# The maximum atomic spin moment of VS2 (single layer) and the strain along the line at right angles to a shortest lattice vector under uniaxial stress needed to hit the target

I wanted to find the strain along the line at right angles to a shortest lattice vector under uniaxial stress at which VS2 (single layer) has a maximum atomic spin moment of 0.73 μB (tolerance 0.01 μB), so I ran VASP with PBEsol at several settings. Of all the settings, only -3, -1.5, 0, +1.5 and +3 % are open to me for runs.

The first calculation was at 0 %. It came out at 0.68 μB. The value was below the target. Since a single run doesn't show the direction, I made a second one at +3 %, which gave 0.73 μB. This meets the target of 0.73 μB within the tolerance, and I ended the search after two runs.